Among 11 crystals of three elements, the aim is to find one with a volume per atom of 19.663 Å³, within 0.500 Å³, by calculating the volume per atom with r2SCAN in GPAW for one candidate after another. The table below lists the mean atomic mass, already known, for each candidate.

| candidate | structure | mean atomic mass (u) |
|---|---|---|
| MgAuAs | P6_3mc | 98.73 |
| Y2Sc3N5 | C2/m | 38.27 |
| BaPCl | Cc | 67.92 |
| ZrHfAl6 | Cmcm | 53.95 |
| Ti3IrSi4 | Pm | 56.02 |
| LiPSe2 | C2/m | 48.96 |
| MgZn2O3 | P-3m1 | 33.84 |
| Si3GeSn2 | Imm2 | 65.72 |
| Ge3Sn2C7 | P3m1 | 44.95 |
| ZrSnO3 | cubic perovskite | 51.59 |
| CuAu2Bi | Heusler | 166.62 |

Among crystals of three elements, a higher mean atomic mass has mostly gone with a larger volume per atom in earlier results, and this guides the search.

1. To begin with, Ti3IrSi4 is calculated and yields 14.386 Å³.
2. Since the result is too low, the next candidate has a higher mean atomic mass. This is MgAuAs, at 98.73 u, and it gives 19.619 Å³.

Since this is within the tolerance of the target value, this crystal is the one that was looked for, found after two runs.